### BaS (rock salt): adjusting the biaxial strain in the (110) plane to set the mean nearest-neighbour distance

The question is at which biaxial strain in the (110) plane the mean nearest-neighbour distance of BaS (rock salt) reaches 3.1301 Å, within 0.0050 Å. I answered it with PBEsol calculations in Quantum ESPRESSO. The set of possible settings is fixed: -2.4, -1.6, -0.8 and 0 %.

At -0.8 %, the first calculation gives 3.1452 Å.

So far the value is too high. The next setting follows from the fact that stretching a crystal usually moves its atoms apart, which points to -1.6 %. Its result is 3.1198 Å. Neither -1.6 % nor -0.8 % gets within the tolerance of the target value 3.1301 Å, although the target lies between their results and no setting lies between them. -1.6 % is nearer, at 3.1198 Å. Linear interpolation between the two gives about -1.28 %.